# A search among crystals that contain cobalt for a given density of states near the Fermi level

Among 9 crystals that contain cobalt, a crystal with a density of states near the Fermi level of 0.399 states/eV per atom, within 0.030 states/eV per atom, is sought. Each candidate is calculated in turn with PBE using FLEUR. The calculations used structures previously relaxed with PBEsol.

The table below gives the known mean atomic mass of each candidate.

```
candidate           mean atomic mass (u)
Co5Ni2Pt3 (P4/mmm)                 99.73
Al3CoCu3 (Imm2)                    47.22
FeCo7 (P4/mmm)                     58.55
CoNiCu (Imm2)                      60.39
Fe2CoPt (Cmcm)                     91.43
MnAlCoNi (P4mm)                    49.89
FeCoB (Ima2)                       41.86
CoIr3 (Pmmm)                      158.90
GaCoRe2 (Heusler)                 125.27
```

As a guide, earlier data on crystals that contain cobalt show that the density of states near the Fermi level is mostly higher for those whose mean atomic mass is higher.

The first candidate is CoIr3, with a calculated density of states near the Fermi level of 1.062 states/eV per atom.

This is above the target, so the next candidate has a lower mean atomic mass: Fe2CoPt, with a mean atomic mass of 91.43 u. It gives 0.772 states/eV per atom.

The result is too high. The next candidate, Al3CoCu3, has a lower mean atomic mass (47.22 u) and gives 0.390 states/eV per atom.

The search ends here, since this crystal meets the target within the tolerance.